Calculations with r2SCAN in VASP 6.6.1 are used to find out at which pressure the lattice parameter a of NiCu2Ag3Sn2 (R3m) equals 4.4821 Å, to within 0.0070 Å. No run can be made at settings other than 0, 4, 8, 12 and 16 GPa.

At 8 GPa, the first calculation gives 4.4040 Å. A result that is too low can be corrected with a known relation, namely that pressure usually shortens the lattice parameters. Following it, the search continues at 4 GPa, which gives 4.4418 Å.

A straight line through the last two runs reaches the target at about -0.3 GPa. The nearest available setting is 0 GPa, which gives 4.4846 Å. With this result inside the tolerance, the workflow stops, having used three runs in total.